Picking a crystal by its density of states near the Fermi level from films with (010) faces that contain silicon

The task: among 13 films with (010) faces that contain silicon, find one with a density of states near the Fermi level of 0.37 states/eV per atom, within 0.01 states/eV per atom. Each candidate takes a PBEsol calculation in GPAW, run one after another. Here is the mean nearest-neighbour distance of each candidate, as found in earlier calculations.

```
candidate       crystal structure    film  mean nearest-neighbour distance (Å)
Si2GeSnC2(010)                 Cm   5.1 Å                                1.986
CoPtSi2(010)               Pmc2_1  11.8 Å                                2.286
NiPdSi2(010)               P2_1/m  10.2 Å                                2.294
W2MoSi5Ge(010)                 Cm   6.8 Å                                2.544
HfTiSi4(010)                 Amm2   7.2 Å                                2.491
TiIrSi2(010)               P2_1/m   4.0 Å                                2.490
TiNbSi2(010)                 Cmmm   4.5 Å                                2.570
ZrPtSi2(010)               Pmn2_1  11.5 Å                                2.510
TiSiGe(010)                  Fdd2  10.8 Å                                2.575
HfMoSi(010)                  Pnma   6.9 Å                                2.557
TiNbSi4(010)               P2_1/m   7.1 Å                                2.465
ZrTiSi2(010)               Pmc2_1  15.4 Å                                2.515
WMoSi4(010)                  Cmmm   7.8 Å                                2.533
```

Earlier results for films with (010) faces that contain silicon show that those with a larger mean nearest-neighbour distance mostly have a higher density of states near the Fermi level. We use this to guide the choice.

First comes CoPtSi2(010): 0.31 states/eV per atom. Since the value is too low, the next candidate has a larger mean nearest-neighbour distance: NiPdSi2(010) with 2.294 Å, giving 0.37 states/eV per atom. This crystal meets the target within the tolerance, and the search ends after two runs.